Calculations with PBE+D3(BJ) in GPAW are used to find a strain along [1-100] under uniaxial stress for WMoSe2S2 (P-6m2). At that setting, the band gap should equal 0.65 eV within 0.01 eV. Calculations are available only at the following settings: -1, -0.5, 0, +0.5 and +1 %.

We begin at +1 %. The result is 0.49 eV.

The value from the first run is too low. That run used the outermost setting, so nothing lies further in that direction. We therefore turn to +0.5 %, and obtain 0.53 eV.

A linear estimate from the last two results points to about −1.00 %. We take the closest setting, −1 %, and obtain 0.65 eV.

This is within the tolerance. No further run is needed.

For reference, the runs are listed below in the order in which they were made.

```
strain (%)  band gap (eV)
1                    0.49
0.5                  0.53
−1                   0.65
```